The task is to pick, from 11 crystals that contain selenium, a crystal whose band gap is 1.9 eV, give or take 0.1 eV. Each candidate is calculated in turn with PBEsol+D3(BJ), using GPAW. These calculations did not relax the structures themselves. The structures had already been relaxed with r2SCAN. The following table gives the mean atomic mass of each candidate. These values are known before the search begins.

```
candidate      structure  mean atomic mass (u)
Cd5PbSe3S3          P3m1                 91.86
SrSnSe3           P6_3mc                 88.65
GeSnSeS3              P1                 61.08
MgCd5SeS5           P31m                 68.80
Zn2CdHg5Se4S4       Amm2                105.64
Ag6SbPSe6             R3                 90.98
MgZn3Se2S2            C2                 55.31
Zn2GaAgSe4         I-42m                 78.03
CdSnSe              Cmme                103.36
ZnBeCdSe3           P3m1                 70.62
MgZnSeS               Cc                 50.18
```

Earlier calculations on crystals that contain selenium show a trend that guides our choice: crystals of this kind with a higher mean atomic mass mostly have a smaller band gap.

Our first choice is SrSnSe3, and the calculation gives 0.0 eV. Too low. So the next pick has a lower mean atomic mass. MgZn3Se2S2, with 55.31 u, gives 1.8 eV. This matches the target of 1.9 eV, so this crystal is the one we were looking for. The search took two runs.